### Searching films with (100) faces for a given electron affinity

The task is to pick, from 8 films with (100) faces, a crystal whose electron affinity is 4.491 eV, within 0.040 eV. The electron affinity is computed with PBE in VASP, one candidate after another.

Earlier calculations give the band gap for every candidate, listed below.

```
candidate       crystal structure              film  band gap (eV)
InAuAsCl(100)              Pmn2_1             8.1 Å            0.6
CdSnO3(100)                  C2/m             5.8 Å            1.0
Bi2Se3(100)                  Pnma             5.8 Å            1.0
ZrHfO4(100)                  P2_1            15.3 Å            3.5
NbAlO4(100)                  C2/m            11.7 Å            3.3
LaTaSi2O8(100)              I-4m2            10.4 Å            2.9
Si3Ge(100)                   P2/m  19.2 Å, H-capped            0.7
ZrSO(100)                  P4/nmm             7.2 Å            1.8
```

To choose the next candidate, it helps that for films with (100) faces a larger band gap has mostly gone with a smaller electron affinity in earlier results.

1. Starting with ZrHfO4(100), the calculated electron affinity is 3.728 eV.
2. Since the result is too low, I moved to a crystal with a smaller band gap, namely ZrSO(100) (1.8 eV), which gives 4.051 eV.
3. Too low, so the next choice is Bi2Se3(100), whose band gap is smaller at 1.0 eV. The result is 4.488 eV.

So this is the one, and the search ends after three runs.